Calculations with PBEsol in Quantum ESPRESSO are used to find the pressure at which LaS (rock salt) has a Young's modulus of 120.6 GPa. A deviation of up to 0.6 GPa is accepted. Runs can only be done at 0, 2, 4 and 6 GPa.

At 0 GPa, the first value is 111.5 GPa. An end setting was tried first, and the value it gave lies below the target. The remaining candidates are therefore all on one side. 2 GPa is next and yields 116.4 GPa.

By a linear estimate from the last two runs, the target lies at about 3.7 GPa. The next run uses the nearest setting, 4 GPa, and gives 120.6 GPa. That lies within the tolerance around the target of 120.6 GPa. The search stops here.

Below is a summary of all the runs, kept in the order in which they were done.

```
pressure (GPa)  Young's modulus (GPa)
0                               111.5
2                               116.4
4                               120.6
```